Search over share of Pb replaced by Cd for PbTe (rock salt), target density 8.024 g/cm³ within 0.040 g/cm³, using PBEsol in the unnamed code. Settings other than 0, 25, 50, 75 and 100 % cannot be run.

Run 1, at 0 %, gives 8.314 g/cm³. Value too high at the extreme setting of the first run. That leaves settings on one side only. Next: 25 %, giving 8.110 g/cm³. Right direction, not far enough. Next 50 %: 7.894 g/cm³. No setting meets the target. The target of 8.024 g/cm³ lies between the results for 25 % and 50 %, but neither is within tolerance. Closest is 25 %, with 8.110 g/cm³. A straight line between the two results reaches the target at about 35 %.